# Search over share of Cu replaced by Ni for the density of states near the Fermi level of AlCu (C2/m)

The share of Cu replaced by Ni giving AlCu (C2/m) a density of states near the Fermi level of 0.33 states/eV per atom (within 0.01 states/eV per atom) is sought. Each run uses PBEsol in SIESTA. Runs are available only at 0, 20, 60, 80 and 100 %.

The first calculation, at 80 %, gives 0.38 states/eV per atom.

Too high. One run does not show the direction, so a second run at 20 %: 0.24 states/eV per atom.

A line through the last two results gives about 59 %. Nearest setting is 60 %, result 0.33 states/eV per atom.

The result is close enough to 0.33 states/eV per atom. Search ends.